Among 10 crystals of space group Pm-3m, a crystal with a volume per atom of 9.13 Å³, within 1.00 Å³, is sought. Each volume per atom comes from a PBE calculation in the unnamed code, done one candidate after another.

For every candidate, the mean atomic mass is known in advance:

| candidate | mean atomic mass (u) |
|---|---|
| Cs4H | 106.5 |
| TiH6 | 7.7 |
| Cr3PtC | 72.6 |
| Ni3N4 | 33.2 |
| Cd4Te | 115.4 |
| Ag4Sn | 110.0 |
| Pb | 207.2 |
| BaY3Si | 86.4 |
| Ir3Ru4 | 140.1 |
| YTl3Pb | 181.8 |

Guiding the choice here is a trend from earlier results for crystals of space group Pm-3m, in which a higher mean atomic mass mostly comes with a larger volume per atom. YTl3Pb is the first candidate. Its volume per atom is 39.27 Å³. Since the result is too high, BaY3Si is chosen for its lower mean atomic mass (86.4 u). It gives 35.56 Å³. TiH6 follows, as its mean atomic mass of 7.7 u is lower and the last result was too high. The result is 4.97 Å³. Using a straight line through the last two results, the target mean atomic mass is about 18.4 u. Among the remaining candidates Ni3N4 is closest, at 33.2 u, and yields 8.86 Å³. Here the result falls within the tolerance, identifying this crystal as the one looked for.